Using GPAW with r2SCAN, we calculate the formation energy of 12 crystals that contain vanadium one at a time, until one reaches −1.30 eV/atom within 0.09 eV/atom.

Each candidate comes with a known mean atomic mass, listed here.

<table>
<tr><th>candidate</th><th>structure</th><th>mean atomic mass (u)</th></tr>
<tr><td>TaNbV4N6</td><td>Amm2</td><td>46.8</td></tr>
<tr><td>NbVN2</td><td>P-6m2</td><td>43.0</td></tr>
<tr><td>NbVSiN</td><td>R3m</td><td>46.5</td></tr>
<tr><td>Hf2TiVMo8</td><td>P-4m2</td><td>101.9</td></tr>
<tr><td>VPtSi</td><td>half-Heusler</td><td>91.4</td></tr>
<tr><td>NbVBi2O8</td><td>I-4m2</td><td>57.5</td></tr>
<tr><td>VFeO4</td><td>Cmcm</td><td>28.5</td></tr>
<tr><td>ScHfV2W2</td><td>Imm2</td><td>115.5</td></tr>
<tr><td>VMoGe3As</td><td>Cm</td><td>73.3</td></tr>
<tr><td>Ta4VCN4</td><td>Cm</td><td>84.3</td></tr>
<tr><td>Hf3VN4</td><td>Imm2</td><td>80.3</td></tr>
<tr><td>Ba2VInO6</td><td>Fm-3m</td><td>53.6</td></tr>
</table>

Among crystals that contain vanadium, a higher mean atomic mass has mostly gone together with a higher formation energy in earlier results. This helps us decide which candidate to try next.

We start the search with NbVSiN and obtain −0.67 eV/atom. The result is above the target. We therefore choose a candidate with a lower mean atomic mass, namely VFeO4 at 28.5 u, and obtain −2.12 eV/atom. The last two results give a linear estimate. The target should lie at a mean atomic mass of about 38.7 u. Among those left, NbVN2 is closest at 43.0 u. It yields −1.26 eV/atom. This is close enough to the target, so we have found the crystal in question.